### Determination of the pressure at which PdPt3Si2Ge2 (Pm) attains a specified lattice parameter b

The aim is a lattice parameter b of 3.6621 Å (tolerance 0.0030 Å) for PdPt3Si2Ge2 (Pm), to be reached by adjusting the pressure. All runs are carried out with UPET 0.3.1 at the PET-OMat-S level. The available settings are restricted to 0, 2, 4 and 8 GPa.

The first run, at 2 GPa, gives 3.6549 Å. The current value being too low, the next setting is taken on the side indicated by the fact that pressure usually shortens the lattice parameters. At 0 GPa, 3.6720 Å is found. Although the target of 3.6621 Å lies between the results for the adjacent settings 0 GPa and 2 GPa, both results are outside the tolerance, and the search is closed without a match. The closest value, 3.6549 Å, is obtained at 2 GPa. Interpolating linearly between the two results gives about 1.2 GPa for the target.